The target is a volume per atom of 9.43 Å³ for TiCrCN (Cm), with a tolerance of 0.01 Å³. The strain along [010] under uniaxial stress is varied, and each setting is calculated with PBE in VASP. Only the values 0, +1.2, +2.4 and +3.6 % can be sampled in the calculations.

The first run, at 0 %, gives 9.30 Å³. The value so far is too low. We know that stretching a crystal usually gives it more volume. The next run therefore used +1.2 %. It gave 9.36 Å³. From a straight line through the last two points, the target lies at about +2.6 %. The run at +2.4 % gives 9.43 Å³. This is within the tolerance of the target. The search ends here.